Sought here is the biaxial strain in the (001) plane that gives Fe13Co3 (P4/mmm) a density of 7.861 g/cm³ within 0.020 g/cm³. The values come from PBE in Quantum ESPRESSO. Runs are possible only at -3, -1.5, 0, +1.5 and +3 %.

A first calculation at 0 % returns 8.097 g/cm³. It is known that stretching a crystal usually lowers its density. With the current value too high, that points to +3 %, and the run there gives 7.859 g/cm³. The target of 7.861 g/cm³ is met within the tolerance, and the search is complete after two runs. For exactly 7.861 g/cm³, interpolation gives about +2.97 %.